### Selection of a crystal by electron affinity from sheets that contain oxygen

The target was an electron affinity of 2.5 eV, within 0.2 eV, among 9 sheets that contain oxygen. Each candidate was calculated separately with rev-vdW-DF2 in Quantum ESPRESSO 7.5. Values of the band gap, taken from earlier calculations, were available for all candidates and are listed below.

<table>
<tr><th>candidate</th><th>form</th><th>band gap (eV)</th></tr>
<tr><td>SnO</td><td>5 layers</td><td>0.4</td></tr>
<tr><td>CrWO6</td><td>single layer</td><td>0.2</td></tr>
<tr><td>Pb3SO6</td><td>single layer</td><td>2.8</td></tr>
<tr><td>MgSn2O3</td><td>2 layers</td><td>0.7</td></tr>
<tr><td>B2O3</td><td>4 layers</td><td>4.8</td></tr>
<tr><td>MoO3</td><td>3 layers</td><td>1.7</td></tr>
<tr><td>PbO</td><td>5 layers</td><td>1.5</td></tr>
<tr><td>SnPb2O3</td><td>2 layers</td><td>1.4</td></tr>
<tr><td>CdPb3O4</td><td>2 layers</td><td>1.3</td></tr>
</table>

Among sheets that contain oxygen, a larger band gap had mostly gone with a smaller electron affinity in earlier results, and the candidates were chosen accordingly.

1. The first candidate, CrWO6, gave an electron affinity of 8.5 eV.
2. This was too high, so a crystal with a larger band gap came next: B2O3, with 4.8 eV. It gave 2.6 eV.

This crystal met the tolerance, and the search stopped after two runs.